### Locating a crystal with a set effective hole mass among crystals of three elements

Which of 11 crystals of three elements has an effective hole mass of 1.450 mₑ, within 0.070 mₑ? The effective hole mass is calculated with PBEsol in SIESTA 5.4.2, one candidate at a time. All calculations used structures relaxed earlier with r2SCAN. For each candidate, the band gap from earlier calculations is:

```
candidate        band gap (eV)
Si3SnO8 (P3m1)             3.3
In2HgS4 (I-4)              1.3
Al6Sb5P (Pm)               0.6
Sc4InN5 (R-3m)             0.4
LiGaO2 (Pna2_1)            3.3
HgPb3Se4 (R-3m)            0.5
ZnCd2S3 (Imm2)             1.4
Cs4Au6S5 (P31m)            2.3
MgZn4O5 (I-4m2)            1.2
Zr3Si3N8 (C2)              1.5
ZrHfO4 (Pmmm)              3.4
```

The choice is guided by earlier results for crystals of three elements: a larger band gap usually comes with a larger effective hole mass.

First candidate: ZrHfO4. Its effective hole mass comes out as 1.957 mₑ. Too high. Next is a crystal with a smaller band gap: Cs4Au6S5, at 2.3 eV. It gives 2.828 mₑ. Contrary to the rule of thumb, the result for Cs4Au6S5 moved away from the target, which shows that band gap is not all that counts. Since the value exceeds the target, I took HgPb3Se4, whose band gap is smaller at 0.5 eV. The result was 0.375 mₑ. The last two results, joined by a straight line, suggest a band gap of about 1.3 eV. The nearest candidate still available is In2HgS4 at 1.3 eV. It gives 0.390 mₑ. The value lies below the target, so Zr3Si3N8 is chosen for its larger band gap, 1.5 eV. It yields 1.453 mₑ. This meets the target within the tolerance, so the search ends here with this crystal.